The density of ScTaO4 (Pc) depends on the biaxial strain in the (010) plane, and the task is to find the setting at which it equals 7.25 g/cm³ within 0.02 g/cm³. All calculations use SevenNet-0 in SevenNet 0.13.0. For this question, the available settings are -2, -1, 0, +1 and +2 %. Runs at any setting in between cannot be made.

The initial run is made at 0 % and gives 7.17 g/cm³.

So far the value is too low. Since stretching a crystal usually lowers its density, the next setting should lie on the side that corrects this, and -1 % was chosen. It gave 7.26 g/cm³.

With this result the target of 7.25 g/cm³ is met within the tolerance, and the search ends.

By interpolation between the calculated results, exactly 7.25 g/cm³ would correspond to a setting of about -0.89 %.